**The maximum zone-centre phonon frequency without LO shift of crystals that contain cadmium and a search for a target value**

The task is to find which of 14 crystals that contain cadmium comes to a maximum zone-centre phonon frequency without LO shift of 846.78 cm⁻¹, allowing 20.00 cm⁻¹. The candidates are calculated with SevenNet-0 in SevenNet, one at a time.

The mean nearest-neighbour distance of each candidate is already known from earlier calculations and is listed in the table below.

```
candidate	mean nearest-neighbour distance (Å)
Cd4SiGeO8 (I-4)	1.867
Cd5HgSe2S4 (P3m1)	2.595
TiCdSO2 (P4/mmm)	2.193
MgZn5Cd2Se8 (P3m1)	2.519
Cd4HgO5 (I4/m)	2.360
ZnCdTeSe (R3m)	2.590
Mg3CdO4 (Pm-3m)	2.224
BaCdSbF (P4/nmm)	2.844
Cd8Ni3Ir3 (C2/m)	2.666
CdSiSbN (P3m1)	2.069
Cd6TeSeS4 (P3m1)	2.606
MgCdPt4 (P-6)	2.831
MnCdSe2 (P3m1)	2.586
MgZn2CdSe4 (Cm)	2.527
```

For crystals that contain cadmium, previous calculations suggest that a larger mean nearest-neighbour distance usually goes together with a smaller value of the maximum zone-centre phonon frequency without LO shift. The search made use of this trend. The first calculation is for Cd8Ni3Ir3 and gives 195.83 cm⁻¹. Since the result is below the target, a crystal with a smaller mean nearest-neighbour distance is chosen next. This is Cd4SiGeO8, whose mean nearest-neighbour distance is 1.867 Å, and it gives 840.82 cm⁻¹. The search is complete: Cd4SiGeO8 gives 840.82 cm⁻¹, after two runs in total.